We require the thickness of a hydrogen-capped film with (110) faces that brings the ionisation energy of Si (diamond) to 4.80 eV (tolerance 0.02 eV). Runs were made with VASP at the PBE level. Calculations can only be run at the following settings: 3.9, 7.7, 11.6 and 15.5 Å.

At 11.6 Å the result is 4.70 eV. This is too low, and a single run does not show which way to go, so a second run was made at 15.5 Å. It gives 4.67 eV.

That moved away from the target, so we went the other way, to 7.7 Å, which gives 4.79 eV. This meets the target of 4.80 eV within tolerance. The search is complete after three runs.

A complete record of the runs, in order of execution, is given in the table below.

\begin{tabular}{lr}
\hline
thickness (Å) & ionisation energy (eV) \\
\hline
11.6 & 4.70 \\
15.5 & 4.67 \\
7.7 & 4.79 \\
\hline
\end{tabular}